Target for this search: a minimum direct gap of 1.4 eV, within 0.1 eV, among 11 crystals of space group Imm2. The candidates are calculated one by one with PBE in Quantum ESPRESSO.

From previous calculations, the following values of the volume per atom are known for the candidates.

```
candidate    volume per atom (Å³)
Zn5Te2SeS2                  24.31
NbAlO4                      17.01
Sc3AlGaN5                   10.58
AlGa3InAs5                  24.81
Al3Ga2As3P2                 22.48
AlGa3InN5                   12.32
Sc2GeTe3Se                  28.08
Cd4HgTe5                    36.54
AlIn2As2P                   26.32
AlGa3InP5                   21.94
ZnCd4Se5                    28.46
```

Among crystals of space group Imm2, a larger volume per atom has in earlier results mostly gone with a smaller minimum direct gap, and the selection is made accordingly.

1. The first calculation, for AlIn2As2P, yielded 0.3 eV.
2. As the value is too low, the search moved to a smaller volume per atom, choosing NbAlO4 (17.01 Å³). The calculation gave 3.7 eV.
3. Drawing a straight line through the previous two results pointed to a volume per atom of about 23.31 Å³. Among those left, Al3Ga2As3P2 (22.48 Å³) was closest. Its result was 1.4 eV.

This identifies the crystal in question, and no further candidates were examined.